Locating a chosen substitution energy within silicon-doped crystals

The aim of this search is a substitution energy of 6.83 eV within 0.30 eV among 14 silicon-doped crystals. The substitution energy of each candidate was calculated individually with r2SCAN+rVV10 in the unnamed code.

Each candidate's change in volume per atom was already available from earlier calculations. I list them here.

| candidate | crystal structure | defect | change in volume (%) |
|---|---|---|---|
| ScAlGaInO6 | R3 | Si-doped, cell of 40 atoms | 0.1 |
| BaO2 | I4/mmm | Si-doped, cell of 24 atoms | 6.7 |
| YC2 | I4/mmm | Si-doped, cell of 24 atoms | 2.5 |
| SrTiO3 | cubic perovskite | Si-doped, cell of 40 atoms | 4.8 |
| ZnSe | wurtzite | Si-doped, cell of 36 atoms | 1.5 |
| GaAlAs2 | Cm | Si-doped, cell of 36 atoms | -0.3 |
| GaAlN2 | P3m1 | Si-doped, cell of 48 atoms | 3.4 |
| AlPO4 | I-4 | Si-doped, cell of 30 atoms | 0.8 |
| In2O3 | R-3c | Si-doped, cell of 30 atoms | -2.7 |
| GaInSbAs | Pmm2 | Si-doped, cell of 32 atoms | 0.2 |
| ZnS | zinc blende | Si-doped, cell of 32 atoms | 2.0 |
| Al6Ni2CuPt | P3m1 | Si-doped, cell of 30 atoms | -0.7 |
| ZnCu2GeS4 | I-42m | Si-doped, cell of 40 atoms | -0.7 |
| La5Pb3Cl | P6_3/mcm | Si-doped, cell of 36 atoms | -1.2 |

In earlier results for silicon-doped crystals, the ones whose change in volume per atom is larger mostly have a substitution energy that is higher. This trend, which I apply only within silicon-doped crystals, guided the choice.

For the first candidate, Si-doped ZnCu2GeS4, the calculation gives -0.90 eV.

Since the result falls short of the target, the next candidate has a larger change in volume per atom. I took Si-doped SrTiO3 (4.8 %) and obtained 12.01 eV.

The last two results, joined by a straight line, point to a change in volume per atom of about 2.6 %. Among those left, Si-doped YC2 is closest, at 2.5 %. It yields 1.93 eV.

From a linear estimate based on the last two results, the target corresponds to a change in volume per atom near 3.6 %. The closest remaining candidate is Si-doped GaAlN2, with 3.4 %. Its result is 7.04 eV.

The search therefore ends here, with this crystal as the one sought.